For ZrPbN2 (P3m1), the task is to find the pressure at which the volume per atom comes to 18.022 Å³, give or take 0.090 Å³. The runs were done with PBE+D3(BJ) in the unnamed plane-wave code. Keep in mind that we can only run the calculations at 0, 1.5, 3, 4.5 and 6 GPa, so the answer has to be one of those settings.

Starting at 0 GPa, the value is 19.559 Å³. The current result is too high, and pressure lowers the volume per atom. Putting those two together, the next setting to try was 3 GPa. It gave 18.396 Å³.

If the value changed linearly, the target would be reached near 4.0 GPa. So the next run is at 4.5 GPa, the nearest setting available, giving 18.009 Å³. That is close enough to 18.022 Å³, so no further runs were needed.